Finding which of the 13 crystals of space group I-4m2 has an effective hole mass of 2.298 mₑ, within 0.090 mₑ, meant calculating the candidates one after the other, which I did with PBEsol in Quantum ESPRESSO. The following table gives the band gap of all the candidates, as found in earlier calculations.

\begin{tabular}{lr}
\hline
candidate & band gap (eV) \\
\hline
YTaSi2O8 & 3.513 \\
ZrTiGe2O8 & 2.873 \\
MgCd2Se3 & 1.052 \\
B3AsP2 & 0.966 \\
HfCdAs2O8 & 2.867 \\
Zn3SeS2 & 1.704 \\
NbGaO4 & 1.842 \\
MgCd2Te3 & 1.138 \\
Cd3Se2S & 0.576 \\
ZrSi2SnO8 & 2.811 \\
Al2GaAs3 & 1.206 \\
Be5SeS4 & 2.643 \\
Si9Ge & 0.406 \\
\hline
\end{tabular}

The choice was guided by earlier results for crystals of space group I-4m2, where those with a larger band gap mostly also have a larger effective hole mass.

To begin with I took Cd3Se2S, which gave 0.178 mₑ. To bring the value up, the next candidate needed a larger band gap, so I took ZrTiGe2O8 (2.873 eV), which gave 2.408 mₑ. On a straight line through the previous two points the target falls at a band gap of about 2.760 eV. Taking the nearest candidate left, ZrSi2SnO8 (2.811 eV), gave 2.300 mₑ. That makes this crystal the one being looked for, and the search stops here.